# Finding the strain along [010] under uniaxial stress for a target maximum atomic spin moment in FeMo3N4 (P2/m)

This search concerns FeMo3N4 (P2/m) and its maximum atomic spin moment. The target is 2.54 μB, with a tolerance of 0.01 μB. The setting to vary is the strain along [010] under uniaxial stress, and the runs use PBE in VASP. Runs can be carried out at -3, -1.5, 0, +1.5 and +3 % and at no other settings.

The first setting tried is 0 %. The calculation gives 2.60 μB. The first value lies above the target. One run cannot tell which way to move. A second run at +3 % gives 2.54 μB. That meets the target of 2.54 μB. No further runs are needed.